A target density: choosing among crystals of space group R3m

We look for a density of 5.339 g/cm³, within 0.100 g/cm³, among 12 crystals of space group R3m, calculating one candidate at a time with PBE+D3(BJ) in VASP. This table lists the known mean atomic mass of each candidate.

| candidate | mean atomic mass (u) |
|---|---|
| Ga4TeSeS2 | 68.7 |
| Hg2AsCl | 127.9 |
| In4TeSeS2 | 91.2 |
| CdSnSbP | 96.0 |
| InTe | 121.2 |
| MoAsF | 63.3 |
| Al4TeSeS2 | 47.3 |
| RbKBr2O8 | 34.4 |
| AlAuNCl | 68.4 |
| Mg2PbI6 | 113.0 |
| LiYPCl | 40.6 |
| InAgNCl | 68.0 |

Among crystals of space group R3m, a higher mean atomic mass mostly goes with a higher density, according to earlier results. This helps us choose. The calculation for LiYPCl, the first candidate, gives 3.172 g/cm³. That is too low, so the next crystal should have a higher mean atomic mass: In4TeSeS2, with 91.2 u. It gives 5.219 g/cm³. A linear estimate from the last two results points to a mean atomic mass near 94.2 u. The closest remaining candidate is CdSnSbP, at 96.0 u, which gives 5.371 g/cm³. So this is the crystal we wanted, found after three runs.